### Density of crystals of space group P-3m1 that contain oxygen: search for a target value

To find which of 15 crystals of space group P-3m1 that contain oxygen has a density of 11.3 g/cm³ within 0.2 g/cm³, candidates are calculated singly with PBEsol in GPAW 26.7.0. The mean atomic mass is already known for each candidate:

| candidate | mean atomic mass (u) |
|---|---|
| ZnCu2SnO4 | 47 |
| Hf2N2O | 80 |
| RbNaSeO4 | 36 |
| Ce2HfO6 | 62 |
| Ba2ReGeO6 | 63 |
| LaAlO3 | 43 |
| KNaSeO4 | 29 |
| Sr3TiNb2O9 | 43 |
| BaHfN2O8 | 39 |
| Zr2TiO6 | 36 |
| YInCu2O4 | 49 |
| Sr3SeO2 | 62 |
| Sr3HfTi2O9 | 45 |
| Ba3SrRu2O9 | 56 |
| LaIn2SbO6 | 59 |

Earlier data on crystals of space group P-3m1 that contain oxygen show that the density is mostly higher where the mean atomic mass is higher. This holds for crystals of space group P-3m1 that contain oxygen and directs the search.

For YInCu2O4, the first candidate, the density comes out as 5.7 g/cm³. The target lies above this value, so Hf2N2O, at a higher mean atomic mass of 80 u, is calculated next: 11.4 g/cm³. The search ends with this crystal, which meets the target of 11.3 g/cm³ after two runs.